# Looking through crystals that contain yttrium for a given Young's modulus

Goal: a Young's modulus of 169.8 GPa, within 5.0 GPa, among 11 crystals that contain yttrium. The Young's modulus comes from MACE-MPA-0 calculations in MACE 0.3.16, one candidate at a time.

Earlier calculations already give the volume per atom for every candidate. These values are collected in the following table.

```
candidate	volume per atom (Å³)
Y2Ti4AgAuO12 (Pm)	12.20
YSc4N5 (R-3m)	12.19
Cs2Y2S3O (Pm)	27.30
LaYGe2O7 (C2)	15.18
Y2Al5In (I4/mmm)	20.35
Y2BiSbO7 (Imma)	14.20
Y3Sc2In3O12 (R3)	13.53
Y3Zn2Au (P4/mmm)	23.14
Y2Fe2Ni6CuPt (P-6m2)	14.56
Y3AlO6 (R3)	13.01
CaYMg4 (F-43m)	27.10
```

The choice is guided by earlier results for crystals that contain yttrium. In these, crystals with a larger volume per atom mostly have a lower Young's modulus. Starting with Y2Al5In, the Young's modulus is 121.1 GPa. The result is below the target. I turn to a crystal with a smaller volume per atom, Y2Fe2Ni6CuPt (14.56 Å³), which gives 171.4 GPa. This is the crystal that was looked for, so the search ends here.